**Finding the biaxial strain in the (0001) plane that gives Al2Ga3N5 (R3m) a chosen minimum direct gap**

We want to find the biaxial strain in the (0001) plane at which Al2Ga3N5 (R3m) has a minimum direct gap of 3.58 eV, give or take 0.01 eV. To find it, we run HSE06 calculations in VASP 6.6.1. All calculations start from crystal structures relaxed with r2SCAN. The available settings are limited to -0.75, 0, +0.75 and +1.5 %.

Our first try is at 0 %, which gives 3.64 eV. That is too high, and a single run doesn't tell us which way to go, so a second run is made at −0.75 %. It gives 3.70 eV. A linear estimate from the last two runs points to about +0.75 %. The nearest setting we can use is +0.75 %, and it gives 3.58 eV. The result falls within the tolerance, so the search is finished after three runs.